The task is to find which of 13 crystals that contain oxygen has a density of 4.923 g/cm³, within 0.090 g/cm³. Single-candidate runs with r2SCAN in VASP are used.

The mean atomic mass of each candidate is already known:

| candidate | structure | mean atomic mass (u) |
|---|---|---|
| La2ScAl3O9 | Cmmm | 37 |
| BaCaZrTiO6 | F-43m | 41 |
| Li2SnPbO4 | P-6m2 | 50 |
| BaZr2PbO6 | Pmm2 | 62 |
| MgSnO2 | R3m | 44 |
| MgZn3O4 | Pm | 36 |
| Y3Sc3Ta2O14 | C2 | 45 |
| VSnO4 | Pnc2 | 39 |
| ZrHfGe2O8 | C222 | 45 |
| HfTiPb2O6 | Fm-3m | 74 |
| Mg2Zn5O7 | R3m | 35 |
| CuSnO3 | R-3 | 46 |
| TiSi3O8 | Pmmm | 22 |

Among crystals that contain oxygen, a higher mean atomic mass mostly goes with a higher density, according to earlier results. The choice of the next candidate follows this trend.

Starting with VSnO4 gives 5.958 g/cm³. The value is above the target. The next candidate, Mg2Zn5O7, has a lower mean atomic mass (35 u) and gives 4.878 g/cm³. This crystal satisfies the tolerance for the target value 4.923 g/cm³, which ends the search after two runs.